Screening crystals of space group P-1 for a target band gap

The task is to find which of 11 crystals of space group P-1 has a band gap of 2.152 eV, within 0.200 eV. The band gap is calculated for one candidate at a time with HSE06@PBE in GPAW. Geometries were taken from a prior relaxation with PBE. The table below gives the known mean atomic mass of every candidate.

```
candidate     mean atomic mass (u)
CsTlAs2F12                   44.69
ZrSiGe2O8                    32.71
CsSb2S4                      72.10
Li2BiAsCl12                  45.20
Al2SiO5                      20.26
MgZnH4Se2O10                 22.87
Na4Ta3SbO12                  47.43
CaGe2O5                      33.17
RbSb2S4                      65.32
Ag2CO3                       45.96
MgAs2H4O8                    20.41
```

Among crystals of space group P-1, a higher mean atomic mass has in earlier results mostly gone with a smaller band gap, and the choice is made accordingly. The first calculation, for Na4Ta3SbO12, gives 4.444 eV. With the value too high, the next choice is RbSb2S4, whose mean atomic mass of 65.32 u is higher. The calculation gives 2.078 eV. This meets the target within the tolerance, and the crystal sought is thus identified.